### Which biaxial strain in the (0001) plane brings the mean nearest-neighbour distance of Zr2Hf2CN3 (P3m1) to its target value

At what biaxial strain in the (0001) plane does the mean nearest-neighbour distance of Zr2Hf2CN3 (P3m1) come to 2.31 Å, within 0.01 Å? To answer this, we ran calculations with r2SCAN in VASP 6.6.1 at a sequence of settings. The set of settings we were able to run comprises -1.5, 0, +1.5 and +3 % and nothing else.

A first run at -1.5 % yielded 2.25 Å.

The value obtained so far was too low, and since stretching a crystal usually moves its atoms apart, the search moved to 0 %, which gave 2.27 Å.

The last two runs, joined by a straight line, point to about +3.0 %. At +3 %, the nearest setting we could use, the calculation gave 2.31 Å.

That is close enough to the target of 2.31 Å, and no further runs were needed.